Using PBEsol in the unnamed plane-wave code, candidates from 11 crystals of four elements are calculated one after another until one has a minimum direct gap of 2.817 eV, within 0.100 eV.

For each candidate, the mean nearest-neighbour distance from earlier calculations is as follows.

```
candidate            mean nearest-neighbour distance (Å)
LuScSi2O7 (C2)                                    1.7259
Li2NbVO6 (P4/m)                                   1.9651
GaInCu2S4 (I-4)                                   2.3017
BaHfSn2O7 (Imma)                                  2.1040
LiTi2BiO6 (R3)                                    1.9349
Mg4HfSiO8 (F-43m)                                 1.8710
LaLuGa2O6 (I-42m)                                 2.0362
Ti2SiGeO8 (I-4m2)                                 1.7327
AlGaCu2O4 (R-3m)                                  1.8714
Na4AgBr2F3 (Immm)                                 2.4526
Cs2Pb2Br3Cl3 (P4mm)                               3.0761
```

Guide for crystals of four elements, from earlier results: a larger mean nearest-neighbour distance mostly comes with a smaller minimum direct gap.

1. For BaHfSn2O7, the first candidate, the result is 2.220 eV.
2. Too low. Next comes LiTi2BiO6, with a smaller mean nearest-neighbour distance of 1.9349 Å, giving 2.843 eV.

This is the crystal the search was for, and no further candidate is checked.